Searching crystals of three elements for a given Young's modulus

There are 13 candidates, all crystals of three elements. The goal is a Young's modulus of 85.8 GPa, with a tolerance of 10.0 GPa. Calculations use PET-OMat-S+D3(BJ) in UPET, one crystal at a time.

The mean nearest-neighbour distance of every candidate is known from earlier calculations. It is listed below.

| candidate | structure | mean nearest-neighbour distance (Å) |
|---|---|---|
| CsZnP | P-6m2 | 2.82 |
| Sc4InN5 | Immm | 2.23 |
| W2Te3Se | P-3m1 | 2.66 |
| LaInSe3 | Pnma | 2.76 |
| Cd3Br4Cl2 | P-1 | 2.72 |
| Hf3SeS5 | P3m1 | 2.55 |
| Ga8Se5S3 | P3m1 | 2.43 |
| CaTiO3 | cubic perovskite | 2.09 |
| TaPBr8 | P2/m | 2.49 |
| MgSiN2 | R3m | 1.78 |
| Na2PdC2 | P-3m1 | 1.94 |
| Al3SbAs2 | P3m1 | 2.49 |
| GaCuI4 | C2/m | 2.75 |

The choice is guided by earlier results for crystals of three elements. There, a larger mean nearest-neighbour distance usually means a lower Young's modulus. First up: LaInSe3, with a calculated Young's modulus of 52.5 GPa. The result is too low. Next is W2Te3Se, with a smaller mean nearest-neighbour distance (2.66 Å). It gives 83.2 GPa. This is the crystal that was looked for. The search took two runs.